This section describes a search among 13 crystals of space group P4/mmm for a Debye temperature of 455.9 K, with a tolerance of 10.0 K. Calculations are performed with MACE-MPA-0 in MACE 0.3.16, one candidate at a time. The mean atomic mass of each candidate is already known and is listed in the following table.

```
candidate	mean atomic mass (u)
BaSrBi5Sb	173.95
BaGe2PbO6	58.58
Al4CoNi2Pt	59.92
Co2RhRu	80.46
HfTaB2	95.27
TaNbSiC	78.49
Ti2AlGa	48.11
CsSnI2Br	117.06
NaLaRu2O6	46.00
ScRuBi2O6	66.00
Nb2CuRu	87.61
MnGe3TeSe3	79.67
Fe2PdRu	79.80
```

In earlier results for crystals of space group P4/mmm, the Debye temperature is mostly lower when the mean atomic mass is higher. The selection of candidates is based on this.

The search starts with Nb2CuRu, which gives 307.5 K. A lower mean atomic mass is sought in the next candidate because the last result lies below the target. This leads to Ti2AlGa, with 48.11 u, which gives 495.2 K. Drawing a straight line through the last two points, the target should sit near a mean atomic mass of 56.38 u. BaGe2PbO6 is nearest among those left, with 58.58 u, and comes out at 479.4 K. From the last two results, a linear estimate points to a mean atomic mass of roughly 74.15 u. Among those left, TaNbSiC is closest with 78.49 u. It returns 458.1 K. With this result inside the tolerance, the crystal is identified as the one sought, after four runs.